### Setting the minimum direct gap of BiBr3 (P6_322) through the biaxial strain in the (0001) plane

The task is set for BiBr3 (P6_322). At which biaxial strain in the (0001) plane does its minimum direct gap come to 2.070 eV, within 0.009 eV? Calculations with LDA in VASP are used to answer this. The runs are limited to -4.5, -3, -1.5 and 0 %.

The first run is made at 0 %. It gives 2.165 eV. Too high a value was returned by the first run. That run had been made at an extreme setting. For this reason the remaining candidates all lie on one side, and -1.5 % is taken next. The result is 2.124 eV. By a linear estimate, about -3.5 % is needed. This is rounded to -3 %. There, 2.066 eV is obtained. This lies within the tolerance of the target. The search is finished after three runs.